We search 13 crystals of three elements for one with a maximum zone-centre phonon frequency without LO shift of 541 cm⁻¹, within 20 cm⁻¹. Each candidate is calculated separately with MACE-MPA-0 in MACE.

Here is the mean nearest-neighbour distance of each candidate, taken from earlier calculations.

| candidate | structure | mean nearest-neighbour distance (Å) |
|---|---|---|
| FeCo2Ni | Pmm2 | 2.49 |
| TiAlAg2 | P4/mmm | 2.80 |
| Ti2InCu | I4/mmm | 2.84 |
| WSiO4 | F-43m | 1.68 |
| CuAg2Sn3 | P6_3/mmc | 2.75 |
| BaTeO4 | F-43m | 2.09 |
| LiCo2Ge | Heusler | 2.44 |
| CdNiO2 | R-3m | 2.21 |
| HfTaC | P3m1 | 2.23 |
| AlGaS2 | I4/mcm | 2.46 |
| B3PN2 | Imm2 | 1.68 |
| ScNbO4 | P2_1/c | 2.02 |
| MgCdO2 | R3m | 2.05 |

For crystals of three elements, those with a larger mean nearest-neighbour distance mostly have a lower maximum zone-centre phonon frequency without LO shift. We use this to choose the next candidate.

First candidate: B3PN2, with 686 cm⁻¹. The value is above the target. We move to a larger mean nearest-neighbour distance and try ScNbO4 (2.02 Å), which gives 750 cm⁻¹. For ScNbO4, the value moved away from the target. The mean nearest-neighbour distance does not explain everything, so we keep searching. Since the result is too high, the next candidate has a larger mean nearest-neighbour distance: LiCo2Ge, at 2.44 Å, giving 420 cm⁻¹. The linear estimate is a mean nearest-neighbour distance of about 2.29 Å. The closest remaining candidate is HfTaC, at 2.23 Å, which gives 474 cm⁻¹. A line through the last two points suggests a mean nearest-neighbour distance of roughly 1.97 Å. Among those left, MgCdO2 is closest at 2.05 Å and gives 532 cm⁻¹. The result meets the target of 541 cm⁻¹, so this is our crystal.